At which strain along [1-100] under uniaxial stress does the volume per atom of Si2Ge3Sn (P3m1) reach 24.031 Å³, within 0.010 Å³? Calculations with MACE-MPA-0 in MACE answer this. The calculations can be done at -1.5, -1, -0.5 and 0 % only.

The first run, at −1 %, gives 24.064 Å³. The value so far is too high. It is known that stretching a crystal usually gives it more volume. The next run therefore used −1.5 % and gave 24.009 Å³. No setting meets the target of 24.031 Å³. It falls between the results for −1.5 % and −1 %, which are neighbours. Both miss the tolerance. −1.5 % comes closest, at 24.009 Å³. Linear interpolation places the target near −1.30 %.